Among 8 yttrium-doped crystals, a crystal with a substitution energy of 0.897 eV, within 0.040 eV, was sought. Candidates were calculated one after another using PET-OMat-S+D3(BJ) in UPET 0.3.1.

Values of distance to the site's neighbours for each candidate, taken from earlier calculations, were as follows.

```
candidate  crystal structure                     defect  mean distance to neighbours (Å)
La2O3                  P-3m1  Y-doped, cell of 30 atoms                             2.42
LaNbO4                  C2/c  Y-doped, cell of 24 atoms                             2.39
Sr2ZrHfO6               I4/m  Y-doped, cell of 30 atoms                             2.59
ScAlGa2N4              P-42m  Y-doped, cell of 32 atoms                             2.18
Hf5Se4S6                P3m1  Y-doped, cell of 45 atoms                             2.69
ThSnI6                 P-31c  Y-doped, cell of 32 atoms                             3.02
ZrO2                P4_2/nmc  Y-doped, cell of 24 atoms                             2.28
ZrHf3O8                P-42m  Y-doped, cell of 48 atoms                             2.22
```

Candidates were picked using a trend seen in earlier results for yttrium-doped crystals, where those with a larger distance to the site's neighbours mostly showed a lower substitution energy.

The first calculation, for Y-doped LaNbO4, gave 0.004 eV. Since the last result fell short of the target, Y-doped ScAlGa2N4 was tried next, as its distance to the site's neighbours of 2.18 Å was smaller. It gave 0.904 eV. This crystal was within the tolerance of the target, and the search ended after two runs.